Looking for the share of Pb replaced by Cd that gives PbBr2 (single layer) a film height of 3.329 Å (within 0.010 Å). Using PBEsol in the unnamed code. We can compute at 0, 33.3, 66.7 and 100 % and at no other settings.

First calculation at 100 % gives 3.111 Å.

The first run used the setting at one end of the range. Its value was too low. Only settings on one side are left, so 33.3 % is next. It gives 3.226 Å.

Right direction, not far enough. Next: 0 %. It gives 3.331 Å.

This meets the target of 3.329 Å. Done after three runs.

Interpolation puts exactly 3.329 Å at roughly 0.6 %.

Run list, oldest first:

| share replaced (%) | height (Å) |
|---|---|
| 100 | 3.111 |
| 33.3 | 3.226 |
| 0 | 3.331 |